13 crystals of two elements are candidates. Goal: Young's modulus 374.6 GPa within 10.0 GPa. The Young's modulus of each is computed in turn with vdW-DF in SIESTA.

The table below lists the volume per atom of every candidate, taken from earlier calculations.

| candidate | structure | volume per atom (Å³) |
|---|---|---|
| LiMg | P4/mmm | 20.72 |
| ZnO | rock salt | 10.51 |
| Mg2Si | antifluorite | 22.17 |
| Si3N4 | P6_3/m | 10.86 |
| ZnCu | CsCl type | 13.77 |
| ZnO | P4_2/mnm | 13.41 |
| Si3N4 | I-43d | 9.99 |
| LiAg | CsCl type | 16.66 |
| ZnO | zinc blende | 12.87 |
| Co3Mo | Cu3Au type | 11.93 |
| TaCo3 | Cu3Au type | 12.43 |
| OsS2 | Pa-3 | 16.01 |
| LiMg | CsCl type | 20.60 |

Earlier results for crystals of two elements show that those with a larger volume per atom mostly have a lower Young's modulus. This guides the choice of candidates.

The search begins with LiAg, which gives 50.9 GPa. That is too low. Next comes a crystal with a smaller volume per atom: Si3N4 (I-43d), at 9.99 Å³. It gives 374.3 GPa. This is the crystal that was sought. The search ends.